Finding a defect formation energy match among magnesium vacancies

Target: defect formation energy of 4.871 eV, tolerance 0.200 eV, among 8 magnesium vacancies. Defect formation energy is computed per candidate, using PBEsol in VASP 6.6.1.

For each candidate, outward shift of the neighbours is already known from earlier calculations:

| candidate | crystal structure | defect | mean outward shift of neighbours (Å) |
|---|---|---|---|
| Li2Mg3Au | P-3m1 | Mg vacancy (14-fold site), cell of 35 atoms | −0.195 |
| MgAl2 | P-3m1 | Mg vacancy, cell of 23 atoms | −0.022 |
| Mg2Zn4Te3S3 | P3m1 | Mg vacancy (site 2 of 2), cell of 35 atoms | −0.029 |
| MgGeN2 | P3m1 | Mg vacancy, cell of 35 atoms | −0.004 |
| CaMg3H8 | Immm | Mg vacancy (site 1 of 2), cell of 23 atoms | 0.371 |
| Mg3ZnS3O | Amm2 | Mg vacancy (next to 2 O), cell of 31 atoms | 0.446 |
| Cs2Mg2I3Br3 | P-6m2 | Mg vacancy, cell of 29 atoms | 0.089 |
| MgSnO3 | R-3 | Mg vacancy, cell of 39 atoms | 0.134 |

The choice follows a trend seen before in magnesium vacancies. A larger outward shift of the neighbours there mostly means a higher defect formation energy. Starting point the Mg vacancy in Mg3ZnS3O, result 5.210 eV. Result too high. Next candidate the Mg vacancy in CaMg3H8, outward shift of the neighbours 0.371 Å, smaller than before. Result 4.853 eV. The result is close enough to 4.871 eV, so this crystal is the one. Search finished.